### A search among crystals of space group Pmm2 for a given minimum direct gap

The following question is considered: which of 9 crystals of space group Pmm2 has a minimum direct gap of 1.202 eV, within 0.070 eV? The minimum direct gap is obtained with LDA in SIESTA 5.4.2, one candidate after another. Relaxation of the crystal structures had been carried out with rev-vdW-DF2 before the present calculations were made.

The mean atomic mass of each candidate is already known and is listed in the table below.

| candidate | mean atomic mass (u) |
|---|---|
| WMo3Se8 | 91.95 |
| AlB3As2N2 | 29.66 |
| AlGaB2N4 | 21.79 |
| WMo3Te8 | 124.37 |
| Al3B5N8 | 15.44 |
| W3MoSe8 | 106.60 |
| AlB3N4 | 14.43 |
| ScTaPb2O6 | 73.63 |
| TaPb2BiO6 | 90.03 |

In earlier results for crystals of space group Pmm2, the minimum direct gap mostly falls as the mean atomic mass rises, a higher mean atomic mass going with a smaller minimum direct gap. This trend guides the selection.

The calculation is first performed for AlB3N4, yielding a minimum direct gap of 2.756 eV.

The value is too high. The next candidate is therefore TaPb2BiO6, whose mean atomic mass is higher, at 90.03 u, and for which 1.556 eV is obtained.

A straight line through the last two results places the target at a mean atomic mass of about 112.33 u. Of the candidates left, W3MoSe8 comes nearest, with 106.60 u, and it gives 1.221 eV.

Since this value lies within the tolerance, the crystal is identified as the one that was sought, three runs having been made in all.